The aim was to identify the thickness of a film with (11-20) faces at which MgCdSe2 (R3m) has an electron affinity of 3.44 eV, within 0.02 eV. To this end, r2SCAN calculations were carried out with the unnamed code. Only the settings 4.3, 6.5, 8.6 and 10.8 Å could be sampled in the calculations.

The search was started at 10.8 Å, where 3.84 eV was found. The first run sat at the edge of the available settings and exceeded the target. The search therefore moved inward to 8.6 Å, where the result was 3.81 eV.

The direction of the last step was correct, but a larger change was needed. At 6.5 Å, a value of 3.60 eV was found. A further step in the same direction was taken to 4.3 Å, because the previous one had fallen short. This gave 3.44 eV. This is within the tolerance, and the search was therefore ended.